To find which of 16 crystals of space group Imm2 that contain phosphorus reached a formation energy of -0.4094 eV/atom, within 0.0200 eV/atom, candidates were calculated singly with LDA in CP2K 2026.2.

Previous calculations supplied the starting point, namely the volume per atom of each candidate, listed here.

```
candidate	volume per atom (Å³)
Ga5AsP4	20.18
In5AsP4	25.42
Ga4InP5	20.67
Al3As2P	21.52
AlB7PN7	10.01
In3Sb2P	30.52
AlIn4AsP4	24.33
GaIn2SbP2	25.67
Al3Sb2P	25.26
GaIn2P3	23.06
AlB3P4	16.90
Ga3AsP2	20.50
Al5SbAs2P2	22.45
Al4GaP5	19.95
Al3AsP2	20.74
P3N5	9.10
```

Earlier results for crystals of space group Imm2 that contain phosphorus showed that those with a larger volume per atom mostly had a higher formation energy, and this guided the choice.

The search began with Al4GaP5, which gave -0.5947 eV/atom. Too low, and the search moved to a larger volume per atom, choosing Al3Sb2P (25.26 Å³), which gave -0.3094 eV/atom. A straight line through the last two results put the target at a volume per atom of about 23.40 Å³. Of the remaining candidates, GaIn2P3 came nearest, with 23.06 Å³, and it gave -0.2768 eV/atom. GaIn2P3 went against the rule of thumb and moved the result away from the target. Other factors besides the volume per atom were at work, and the search continued. Since the value was above the target, Ga5AsP4 was tried next, with a smaller volume per atom of 20.18 Å³. The result was -0.4043 eV/atom. That was close enough to -0.4094 eV/atom, so this crystal was the one the search had been looking for. It took four runs.